Which of these 15 crystals with the half-Heusler structure that contain antimony reaches a maximum zone-centre phonon frequency without LO shift of 256 cm⁻¹, to within 4 cm⁻¹? To find out, we run PET-OMAD-S calculations in UPET 0.3.1, one crystal after another. The table below lists the mean atomic mass of each candidate, which is already known.

\begin{tabular}{lr}
\hline
candidate & mean atomic mass (u) \\
\hline
TiIrSb & 120.6 \\
MgPtSb & 113.7 \\
LuPtSb & 163.9 \\
InNiSb & 98.4 \\
ZrIrSb & 135.1 \\
CdAgSb & 114.0 \\
NbFeSb & 90.2 \\
TiCoSb & 76.2 \\
NbRuSb & 105.2 \\
NbCoSb & 91.2 \\
MgAgSb & 84.6 \\
MgPdSb & 84.2 \\
ZrRuSb & 104.7 \\
MgCuSb & 69.9 \\
MgNiSb & 68.3 \\
\hline
\end{tabular}

For crystals with the half-Heusler structure that contain antimony, earlier calculations suggest that as mean atomic mass rises, maximum zone-centre phonon frequency without LO shift tends to fall. The choice of the next candidate follows this trend.

The first candidate is MgPdSb, and its maximum zone-centre phonon frequency without LO shift comes out at 224 cm⁻¹. Below target. Going to a lower mean atomic mass, we calculate MgNiSb (68.3 u) and get 260 cm⁻¹. The result of 260 cm⁻¹ for MgNiSb is within tolerance, and the search ends here after two runs.